Among 13 films with (11-20) faces, the search looks for a surface energy of 1.4 J/m², allowing 0.1 J/m². Each candidate is calculated separately with PET-MAD-S 1.6+D3(BJ) in UPET.

Each candidate has a mean nearest-neighbour distance from earlier calculations. These are listed below.

```
candidate           crystal structure    film  mean nearest-neighbour distance (Å)
BeSe(11-20)                  wurtzite   7.3 Å                               2.1645
Al2InSb3(11-20)                  P3m1   4.5 Å                               2.6475
CdHg4Te5(11-20)                   R3m   6.9 Å                               2.7864
Zr2AuIrSn2(11-20)                 R3m   4.5 Å                               2.6404
Al2CS(11-20)                     P3m1   6.9 Å                               1.9838
Sr2SO(11-20)                     R-3m   5.9 Å                               2.5627
AlGa4P5(11-20)                    R3m   7.7 Å                               2.3253
Al4SbAs3(11-20)                   R3m  10.4 Å                               2.4585
CdSe(11-20)                  wurtzite   4.3 Å                               2.5770
AlCuTe2(11-20)                   P3m1   4.2 Å                               2.5287
ScInCdO4(11-20)                   R3m   8.5 Å                               2.0793
ScAl2InN4(11-20)                 R-3m   6.2 Å                               1.9442
Zn2Cd3Se2S3(11-20)                R3m   6.1 Å                               2.3961
```

The search is guided by earlier results for films with (11-20) faces, in which a larger mean nearest-neighbour distance mostly came with a lower surface energy.

1. The search starts with BeSe(11-20), which gives 0.7 J/m².
2. Since the value is below the target, the search moves to a smaller mean nearest-neighbour distance. ScAl2InN4(11-20), at 1.9442 Å, yields 2.6 J/m².
3. Linear estimate from the last two results: a mean nearest-neighbour distance of about 2.0833 Å. The closest remaining candidate is ScInCdO4(11-20), at 2.0793 Å. Result: 1.3 J/m².

This crystal is the one sought, and the search stops after three runs.